**Tuning the strain normal to the plane of WMo3Se3S5 (P3m1) by biaxial strain in the (0001) plane**

Runs with PBE+D3(BJ) in VASP 6.6.1 are used to find the biaxial strain in the (0001) plane at which WMo3Se3S5 (P3m1) reaches a strain normal to the plane of 0.5 %. A deviation of up to 0.1 % is accepted. We can run at -1.6, -0.8, +0.8 and +1.6 %. No other settings are possible.

A run at +1.6 % comes first. It gives −0.6 %.

The current value is too low. The next setting follows from physics, because a crystal that is stretched in a plane usually gets thinner across it. We choose −0.8 %. It yields 0.3 %.

The last two runs, joined by a straight line, hit the target near −1.33 %. The closest available setting is −1.6 %, which gives 0.6 %.

This result meets the target. The search stops after three runs.